### Searching crystals that contain copper for a given mean nearest-neighbour distance

Which of these 10 crystals that contain copper reaches a mean nearest-neighbour distance of 2.66 Å, to within 0.03 Å? Candidates were calculated one by one, PBEsol in the unnamed plane-wave code. Mean atomic mass is available for all candidates beforehand:

```
candidate	mean atomic mass (u)
MgCu2SiSe2S2 (Fmm2)	50.2
Cu2AuSn (Amm2)	110.7
Al2CuRh (P4/mmm)	55.1
In2CuPd3Sn2 (Pmm2)	106.2
CoCuAg2 (Heusler)	84.6
Na2Cu2MoO6 (C2/m)	33.2
GaInCuO4 (R3m)	44.6
AlCu2Ag (F-43m)	65.5
TbCuAs2 (P4/nmm)	93.1
NaCuRe2O8 (I-4)	48.9
```

Among crystals that contain copper, a higher mean atomic mass has mostly gone with a larger mean nearest-neighbour distance in earlier results, so the search uses that.

The calculated mean nearest-neighbour distance of MgCu2SiSe2S2, the first candidate, is 2.26 Å. Below target, so the next candidate has a higher mean atomic mass: CoCuAg2 at 84.6 u. It gives 2.62 Å. From a straight-line estimate the target should lie at a mean atomic mass of about 88.4 u. Next is TbCuAs2 (93.1 u), giving 2.65 Å. This crystal meets the target within the tolerance. Total: three runs.